### The shear modulus of ScAl3 (Cu3Au type) as a function of share of Al replaced by In, with a search for a target value

For ScAl3 (Cu3Au type), I want the share of Al replaced by In that puts the shear modulus at 40.09 GPa, within 2.00 GPa. The runs use PBEsol in VASP 6.6.1. My calculations cover 0, 33.3, 66.7, 83.3 and 100 % and nothing else.

Starting at 83.3 %, I get 33.37 GPa. Too low so far. Since a single run does not fix the direction, I run at 66.7 % as well and get 39.03 GPa. It meets the target of 40.09 GPa within the tolerance, so I made no further runs.